Here the task is to tune the share of Zn replaced by Mg until the density of Zn (hcp) is 1.81 g/cm³, within 0.20 g/cm³. The runs are done with PBEsol in VASP. Keep in mind that runs exist for 0, 25, 50, 87.5 and 100 % only.

We start at 25 % and get 5.92 g/cm³.

The result is too high, but a single run cannot tell us which way to move. A second run at 50 % gives 4.34 g/cm³.

Drawing a straight line through the last two results, we expect the target at about 90 %. We run at the closest available setting, 87.5 %, and get 2.32 g/cm³.

Fitting a straight line through the last two runs gives about 97 % for the target. The next run is therefore at 100 %, the nearest available setting, and gives 1.79 g/cm³.

We are within the tolerance now, so the search stops here after four runs.